Among 9 films that contain cadmium, which one has an electron affinity of 3.906 eV, within 0.020 eV? To answer this, we calculate the electron affinity with PBEsol in VASP 6.6.1, one candidate after another.

Earlier calculations give the band gap for every candidate. The following table lists them.

| candidate | crystal structure | film | band gap (eV) |
|---|---|---|---|
| Cd2HgTeS2(11-20) | P3m1 | 4.3 Å | 1.730 |
| ZnCd3HgTe5(010) | Cm | 9.1 Å | 1.278 |
| Zn4CdTeSe4(010) | Imm2 | 6.2 Å | 1.108 |
| CdTe(10-10) | P3_121 | 17.0 Å | 0.657 |
| MgZnCd3Te5(11-20) | R3m | 4.5 Å | 2.195 |
| Mg2Cd2HgS5(11-20) | R3m | 4.1 Å | 2.228 |
| Mg3ZnCd2Te6(010) | Cm | 13.6 Å | 1.766 |
| CdSe(10-10) | – | 15 Å, Se at the surface | 1.003 |
| Zn2CdSe3(10-10) | P6_3mc | 10.6 Å | 1.317 |

We draw on earlier results for films that contain cadmium. In these, a larger band gap usually comes with a smaller electron affinity. The search is guided accordingly. The starting candidate is Cd2HgTeS2(11-20). The value obtained is 3.883 eV. This is too low. The next candidate should have a smaller band gap. We take ZnCd3HgTe5(010), with a band gap of 1.278 eV. It gives 3.906 eV. This is the crystal we were looking for.